**Finding the right biaxial strain in the (0001) plane for a target density in TiSe2 (CdI2 type)**

At which biaxial strain in the (0001) plane does the density of TiSe2 (CdI2 type) come to 5.668 g/cm³, within 0.010 g/cm³? I tried to answer this with PBE+D3(BJ) calculations in GPAW 26.7.0. The settings available to me were limited to -3.6, -2.4, -1.2 and 0 %.

The first calculation, at 0 %, comes out at 5.569 g/cm³. So far the value was too low. It is well established that stretching a crystal usually lowers its density, so the next setting to try was −1.2 %, and it gave 5.668 g/cm³. That is close enough to the target of 5.668 g/cm³, so the search ends after two runs.